Among 10 films that contain europium, we look for one with a surface energy of 0.435 J/m², to within 0.020 J/m². Each candidate is calculated in turn, with MACE-MPA-0 in MACE.

Earlier calculations give us the mean nearest-neighbour distance of every candidate, listed below.

| candidate | crystal structure | film | mean nearest-neighbour distance (Å) |
|---|---|---|---|
| KEuAl2Au2(010) | Cm | 4.9 Å | 2.795 |
| EuPd2Si2(100) | I4/mmm | 4.2 Å | 2.550 |
| EuGdO2(11-20) | R3m | 3.8 Å | 2.240 |
| EuGe2(11-20) | P6/mmm | 8.8 Å | 2.767 |
| EuZn2P2(11-20) | P-3m1 | 4.0 Å | 2.519 |
| CaEu(11-20) | WC type | 9.7 Å | 3.910 |
| EuS(001) | rock salt | 8.8 Å | 2.905 |
| EuAl2GaAs(11-20) | P3m1 | 6.3 Å | 2.659 |
| EuMg(110) | CsCl type | 11.3 Å | 3.464 |
| EuAl4(100) | I4/mmm | 4.3 Å | 2.784 |

Earlier results for films that contain europium show that those with a larger mean nearest-neighbour distance mostly have a lower surface energy. We use this to guide the choice.

First up is EuAl4(100), with a surface energy of 0.955 J/m². Too high, so we move to a larger mean nearest-neighbour distance and try CaEu(11-20) (3.910 Å), which gives 0.435 J/m². Close enough to 0.435 J/m². This crystal is the one we were after.